**Tuning the band gap of MoS2 (P6_3/mmc) by number of layers**

The number of layers giving MoS2 (P6_3/mmc) a band gap of 1.992 eV (within 0.010 eV) is sought. Each run uses non-SCC DFTB+LJ in DFTB+. Relaxation was done separately, with PBE+D3(BJ). Runs are available only at 1, 2, 3 and 5 layers.

Initial setting 1 layer, result 2.132 eV. Result of the first run is above the target. That run already sat at the limit of the range, so the search can only move one way. 3 layers gives 1.945 eV. Bracketed by 1 layer and 3 layers. Run at 2 layers, in between: 1.990 eV. This is within the tolerance around the target of 1.992 eV, so the search ends here after three runs.